The question is which of 8 crystals that contain lutetium reaches a band gap of 4.148 eV, give or take 0.200 eV. Each candidate gets its own PBEsol calculation in FLEUR. The table below gives the mean atomic mass for all candidates, known in advance.

\begin{tabular}{lr}
\hline
candidate & mean atomic mass (u) \\
\hline
LuYO3 (P-3m1) & 62.37 \\
LaLuO3 (R-3c) & 72.38 \\
LuYCu2 (Heusler) & 97.74 \\
Lu2O3 (R-3c) & 79.59 \\
Lu3Si2F (P-4m2) & 100.01 \\
LuRu3B2 (P6/mmm) & 83.30 \\
CsLu2AsC (P4mm) & 113.96 \\
LuPd2Sn (Heusler) & 126.63 \\
\hline
\end{tabular}

Here's a helpful pattern: among crystals that contain lutetium, the mean atomic mass and the band gap tend to move in opposite directions. A higher mean atomic mass mostly means a smaller band gap. Starting with Lu3Si2F, the result is 0.000 eV. Too low. Next is LuYO3, whose mean atomic mass is lower at 62.37 u, and it gives 4.016 eV. That's within the tolerance of the target, so we have found our crystal.